The density of PbTe (rock salt) is to reach 7.848 g/cm³, within 0.030 g/cm³, by choice of the share of Te replaced by S. Runs use SevenNet-l3i5 in SevenNet. The available settings are limited to 0, 25, 50, 75 and 100 %.

The first run, at 50 %, gives 7.561 g/cm³. Too low. With one run the direction is unknown, so a second run is made at 75 %: 7.475 g/cm³.

The result moved away from the target, so 25 %, on the other side, is next: 7.667 g/cm³. Right direction, too short a step. The next run, at 0 %, gives 7.850 g/cm³. This meets the target within the tolerance. The search ends after four runs.